The search is for a crystal among 13 crystals that contain phosphorus whose minimum direct gap is 1.91 eV within 0.10 eV. Calculations with mBJ in VASP 6.6.1 are done for one candidate at a time. The crystal structures had been relaxed beforehand with PBEsol, a different method from the one used here. Already known for each candidate is the mean atomic mass, as listed here:

\begin{tabular}{lrr}
\hline
candidate & structure & mean atomic mass (u) \\
\hline
Al3InP4 & P-43m & 40 \\
CsAgP2S6 & Imm2 & 50 \\
Cd2PI & R3m & 96 \\
CsInP2S6 & Imm2 & 50 \\
In3AsP2 & I-4m2 & 80 \\
Al3AsP2 & P3m1 & 36 \\
BaMg2P2 & P-3m1 & 50 \\
AlP & zinc blende & 29 \\
AlIn2AsP2 & I-4m2 & 66 \\
Ga4SbAs2P & P-42m & 73 \\
Al5SbP4 & I-4 & 38 \\
GaPO4 & C222\_1 & 27 \\
Ga2InP3 & R3 & 58 \\
\hline
\end{tabular}

Earlier results for crystals that contain phosphorus indicate that those with a higher mean atomic mass mostly have a smaller minimum direct gap, and the choice was guided by this.

A first calculation for AlIn2AsP2 yields 1.78 eV. To bring the result up, Ga2InP3 was tried, having a lower mean atomic mass of 58 u. It gives 1.94 eV. This crystal is thus the one that was sought, found after two runs.